### The density of RuGe (CsCl type) as a function of strain along [001] under uniaxial stress: locating the target

We want the strain along [001] under uniaxial stress at which the density of RuGe (CsCl type) comes to 10.45 g/cm³, give or take 0.01 g/cm³, and we are finding it with PET-OMat-S in UPET 0.3.1. Only -2.4, -1.2, 0, +1.2 and +2.4 % are open to us as settings for the runs.

We started at 0 % and got 10.31 g/cm³. Our current value is too low, and stretching a crystal usually lowers its density. That tells us which side to search, so the next setting was -2.4 %, giving 10.45 g/cm³. This meets the target of 10.45 g/cm³ within the tolerance, and the search is finished.